# Finding a crystal of a chosen band gap among crystals that contain magnesium

A search is made among 13 crystals that contain magnesium for a band gap of 3.20 eV, within 0.20 eV. One candidate at a time is calculated, with r2SCAN in VASP.

Listed below is the mean atomic mass of each candidate, known beforehand.

```
candidate          structure  mean atomic mass (u)
KMgF3       cubic perovskite                    24
Mg3Zn5Se8                 Pm                    64
Mg3ZnSeS3                 Cm                    39
Mg3SiGe2N6              C2/m                    28
MgZn2CdS4                 Cm                    49
MgPtSb          half-Heusler                   114
KMgNiIO6                P312                    34
Mg3CoF8                 C2/m                    24
Mg4CdTe4Se              R-3m                    80
MgBe2N2                P-3m1                    14
Mg6CdHgF16              C2/m                    32
Lu2MgTiO6             P4/mmm                    52
Mg2Sb2O7                C2/m                    37
```

Previous results for crystals that contain magnesium indicate that a higher mean atomic mass mostly comes with a smaller band gap. Candidates were chosen with this in mind.

1. A first calculation, for MgZn2CdS4, gives 2.53 eV.
2. The result is too low, so a crystal with a lower mean atomic mass is taken next: Mg3ZnSeS3, with 39 u. It gives 3.23 eV.

This crystal is the one sought, and the search ends.